I wanted to find the biaxial strain in the (001) plane at which Ni4Si3Ge (Pm) has a density of 6.565 g/cm³, give or take 0.009 g/cm³, and used MACE-MPA-0 in MACE 0.3.16 to get there. The only settings I can do runs at are -1.6, -0.8, 0, +0.8 and +1.6 %.

My first run was at 0 %, which gives 6.520 g/cm³. The current value is too low. I went to -1.6 % because stretching a crystal usually lowers its density, and that run returned 6.615 g/cm³. The straight line through the last two results hits the target around -0.76 %. The closest setting is -0.8 %, and that gives 6.567 g/cm³. That falls inside the tolerance, and the search took three runs in total.

If it helps, all the runs mentioned above are collected below, oldest first.

\begin{tabular}{lr}
\hline
strain (\%) & density (g/cm³) \\
\hline
0 & 6.520 \\
-1.6 & 6.615 \\
-0.8 & 6.567 \\
\hline
\end{tabular}